## Biaxial strain in the (100) plane and the volume per atom of Al2Ga3InP6 (Cm)

This section asks one question. What biaxial strain in the (100) plane gives Al2Ga3InP6 (Cm) a volume per atom of 22.54 Å³, within 0.06 Å³? Runs with PBE in CP2K settle it. The available settings are 0, +0.8, +1.6 and +2.4 %. No others can be used.

The search begins at 0 %, with a result of 21.83 Å³. The value so far is too low. It is known that stretching a crystal usually gives it more volume. The next run therefore used +1.6 % and gave 22.37 Å³.

The last two runs suggest, on a straight line, about +2.10 %. So the next run is at +2.4 %, the nearest setting. It gives 22.65 Å³. Two neighbouring settings, +1.6 % and +2.4 %, bracket the target of 22.54 Å³. Their results both fall outside the tolerance. No other settings lie between them. The best is +2.4 %, with 22.65 Å³. Interpolating in a straight line gives about +2.09 %.

The table shows the full set of runs in their original order.

```json
[
  {"strain (%)": 0, "volume per atom (Å³)": 21.83},
  {"strain (%)": 1.6, "volume per atom (Å³)": 22.37},
  {"strain (%)": 2.4, "volume per atom (Å³)": 22.65}
]
```